This entry records a search among 8 crystals of four elements for one with a band gap of 0.7 eV, to within 0.1 eV. Candidates are calculated one after another using LDA in VASP 6.6.1. Structural relaxation was carried out separately, with PBE, before the present calculations.

The mean atomic mass of each candidate, known beforehand, is given in the table below.

```
candidate     structure  mean atomic mass (u)
Cu2Au4Pd3Sn3       P3m1                132.53
Ti2SnPbO6        P4/mmm                 51.76
La2Ga5In5Co       I-4m2                 96.88
VAlCd4O8           P2/m                 46.83
Ca2TiSnO6          Pmm2                 34.27
Zn2SiGeN4            Pc                 35.94
Sr2TaInO6        P4/mmm                 56.70
K2HgSnCl6        P4/mmm                 61.02
```

In earlier work on crystals of four elements, crystals with a higher mean atomic mass have mostly shown a smaller band gap. The next candidate is chosen with this in mind.

First, La2Ga5In5Co was calculated, giving 0.0 eV. Too low. Following the rule of thumb, Sr2TaInO6 was chosen next for its lower mean atomic mass of 56.70 u, and it gave 0.7 eV. The result matches the target of 0.7 eV, so this is the crystal that was looked for. The search took two runs.